Screening of films that contain aluminium for a target electron affinity

Of 14 films that contain aluminium, one is sought whose electron affinity comes to 3.68 eV, within 0.08 eV. Each candidate is calculated in turn with r2SCAN in the unnamed code. The table gives the band gap of the candidates, known from earlier calculations.

```
candidate,crystal structure,film,band gap (eV)
ZnAlNO(100),Pca2_1,11.0 Å,2.2
Al3GaP2N2(11-20),P3m1,7.0 Å,1.8
Al5GaN6(10-10),P31m,14.1 Å,3.5
Sc4AlInN6(010),C2/m,9.4 Å,1.3
AlCuO2(10-10),P6_3/mmc,12.3 Å,1.7
Al2Ga3InSb6(10-10),P31m,19.7 Å,0.9
Al2GaIn3N6(010),Cm,14.9 Å,1.1
AlBSb2(11-20),R3m,4.0 Å,1.3
GaAlSb2(110),I-42d,17.4 Å,0.9
Al2GaAs2P(11-20),P3m1,7.9 Å,1.5
AlGa2In2P5(010),Cm,6.0 Å,0.8
AlInSbAs(11-20),P3m1,13.0 Å,1.1
Al2Ga3Sb4As(100),Imm2,8.6 Å,0.8
NaAlO2(11-20),R-3m,5.7 Å,4.5
```

For films that contain aluminium, earlier results link a larger band gap to a smaller electron affinity in most cases. The choice of the next candidate follows this trend. The first candidate is Al5GaN6(10-10), with an electron affinity of 2.51 eV. Too low, so the search moves to a smaller band gap. The choice is ZnAlNO(100), with 2.2 eV, which gives 3.49 eV. Drawing a straight line through the last two results gives a band gap of about 1.9 eV. Al3GaP2N2(11-20), with 1.8 eV, lies nearest and yields 3.69 eV. Its result meets the target of 3.68 eV within the tolerance, and the search among the crystals ends.